# A crystal with the wanted band gap among crystals that contain zinc

Question: which of 11 crystals that contain zinc reaches a band gap of 0.95 eV, to within 0.10 eV? Candidates are run one after another with MS-B86bl in VASP.

The volume per atom of every candidate is already known from earlier calculations:

| candidate | structure | volume per atom (Å³) |
|---|---|---|
| MgZn2O3 | P3m1 | 12.268 |
| ZnCN2 | R-3m | 11.023 |
| ZnSiP2 | I-42d | 19.135 |
| ZnSiAsP | I2_12_12_1 | 20.397 |
| Zn2Si | antifluorite | 16.820 |
| ZnO | P4_2/mnm | 12.834 |
| ZnTe | zinc blende | 29.003 |
| TiZnO3 | R-3 | 10.632 |
| ZnCd2C3N6 | C2/m | 12.810 |
| Zn2Ge | antifluorite | 17.879 |
| Zn2Sn | antifluorite | 21.574 |

Among crystals that contain zinc, a larger volume per atom has mostly gone with a smaller band gap in earlier results, and the search uses that as a guide.

First up is ZnCN2. Its band gap comes out at 2.32 eV. That is too high, so next comes a crystal with a larger volume per atom: Zn2Ge, at 17.879 Å³. It gives 0.00 eV. A linear estimate from the last two results points to a volume per atom of about 15.072 Å³. The closest remaining candidate is Zn2Si, at 16.820 Å³, and it gives 0.00 eV. That is too low, so next comes a crystal with a smaller volume per atom: MgZn2O3, at 12.268 Å³. It gives 1.39 eV. Going by a linear estimate through the last two results, the target needs a volume per atom of about 13.709 Å³. Next is ZnO, closest at 12.834 Å³, which gives 0.89 eV. This crystal is the one we were after, and the search ends.